Which of 12 crystals of space group P1 has a mean nearest-neighbour distance of 1.8862 Å, to within 0.0400 Å? The mean nearest-neighbour distance is calculated with PBE in SIESTA 5.4.2, one candidate at a time. The table lists the mean atomic mass of each candidate, which is already known.

| candidate | mean atomic mass (u) |
|---|---|
| AlIn5SbAs3P2 | 84.1 |
| Cs4GaB3Se12 | 79.1 |
| Zn3Cd2HgS6 | 67.8 |
| Ba3SrIn4O10 | 62.2 |
| Co2Ni2Si3Ge | 49.0 |
| SiGeC2O8 | 21.1 |
| AlGaIn2SeS5 | 56.6 |
| Zn4AsPH2O10 | 29.4 |
| AlIn5SbAs3PN | 82.7 |
| Mg3ZnSi2Ge2N8 | 28.2 |
| Zn4SiGe2SnN8 | 41.6 |
| Cs4Ga3BSe12 | 85.0 |

In earlier results for crystals of space group P1, the mean nearest-neighbour distance was mostly larger where the mean atomic mass was higher. This rule, limited to crystals of space group P1, informs the selection.

The search starts with Cs4Ga3BSe12, whose mean nearest-neighbour distance comes out at 2.6202 Å. Too high. The next candidate should have a lower mean atomic mass, so Zn4SiGe2SnN8 (41.6 u) is tried. It gives 1.9057 Å. This is the crystal in question, and the search ends.